Which of 10 crystals of space group I4/mmm reaches a bulk modulus of 140.5 GPa, to within 5.0 GPa? Candidates are calculated in turn with SevenNet-0 in SevenNet 0.13.0. For each candidate, the volume per atom is known from earlier calculations and appears in the following table.

| candidate | volume per atom (Å³) |
|---|---|
| Ga2Cu2Se3S | 18.2 |
| SrCaBi | 37.1 |
| CaMg2Sn2S5 | 22.4 |
| Ba4TiTa2FeO12 | 14.1 |
| Ba4PbO5 | 21.3 |
| Ca2ZnCl2O2 | 16.8 |
| Mn2CuO3 | 10.6 |
| ThOs2Ge2 | 18.7 |
| NbMo2 | 16.7 |
| Na2Li2I2O | 22.8 |

Among crystals of space group I4/mmm, a larger volume per atom mostly goes with a lower bulk modulus, according to earlier results. The search uses this trend to pick the next candidate.

For Ba4TiTa2FeO12, the first candidate, the result is 133.6 GPa.

A value that is too low calls for a smaller volume per atom, so Mn2CuO3, whose volume per atom is 10.6 Å³, is calculated next, giving 141.1 GPa.

This is the crystal sought, and the search ends.